### Screening films that contain cadmium for a crystal with a given electron affinity

Among 12 films that contain cadmium, we look for an electron affinity of 3.514 eV, within 0.030 eV, by computing one candidate at a time with PBEsol in VASP. For each candidate, the band gap is known from earlier calculations, as the following table shows.

| candidate | crystal structure | film | band gap (eV) |
|---|---|---|---|
| Cd2Hg3Te4Se(100) | Imm2 | 4.6 Å | 1.5 |
| CdPb3Te4(11-20) | R-3m | 4.5 Å | 1.1 |
| CaCdS2O8(010) | Amm2 | 6.9 Å | 3.9 |
| Cd3TeSeS(010) | Cm | 8.7 Å | 1.5 |
| Zn4CdTeSe4(010) | Imm2 | 4.1 Å | 1.5 |
| CaCdF4(11-20) | R-3m | 7.6 Å | 4.0 |
| Na2CdSnTe4(100) | I-42m | 4.1 Å | 1.3 |
| CaCd2As2(11-20) | P-3m1 | 8.7 Å | 0.4 |
| Cd2TeSe(11-20) | P3m1 | 11.1 Å | 1.3 |
| Cd2As3I(001) | C2/c | 7.8 Å | 0.4 |
| Zn4CdTe5(11-20) | R3m | 8.7 Å | 1.7 |
| Cd3HgTe4(010) | Cm | 9.2 Å | 1.4 |

The choice of candidates follows a trend seen in earlier results for films that contain cadmium. In these, a larger band gap usually comes with a smaller electron affinity.

CdPb3Te4(11-20) comes first, with a calculated electron affinity of 3.804 eV.

This is too high, so we turn to a crystal with a larger band gap: Zn4CdTe5(11-20), with a band gap of 1.7 eV, gives 3.515 eV.

The value matches the target of 3.514 eV within the tolerance, so this crystal ends the search after two runs.